For SnS2 (P6_3mc), the biaxial strain in the (0001) plane giving a static permittivity of 14.67, within 0.07, was sought. The runs used PBE+D3(BJ) in the unnamed code. Runs were available for -1.6, -0.8, 0, +0.8 and +1.6 %, and only for these.

The search began at 0 %, which gave 14.98. The first value exceeded the target, and a second run at -1.6 % was needed to find the direction. It gave 14.36. A linear estimate from the last two runs put the target at about -0.80 %. The run was made at -0.8 %, the closest setting available, and gave 14.65. The search ended here, since the result was within the tolerance.